Tuning the band gap of Si2GeSn (R3m) by thickness of a hydrogen-capped film with (11-20) faces

The question addressed here is what thickness of a hydrogen-capped film with (11-20) faces gives Si2GeSn (R3m) a band gap of 1.723 eV, allowing a deviation of 0.050 eV. It is answered by calculations with r2SCAN in the unnamed code. Runs can be carried out at 4.1, 6.2, 8.3 and 10.3 Å and at no other settings.

The first run, at 4.1 Å, gives 2.303 eV. With the first run at the outermost setting and its value too high, only settings on the opposite side are left to consider. The next run, at 8.3 Å, gives 1.432 eV. Since the target falls between the values found at 4.1 Å and 8.3 Å, 6.2 Å is chosen next. The result is 1.718 eV. As this lies within the tolerance around the target value, 1.723 eV, the search stops here after three runs.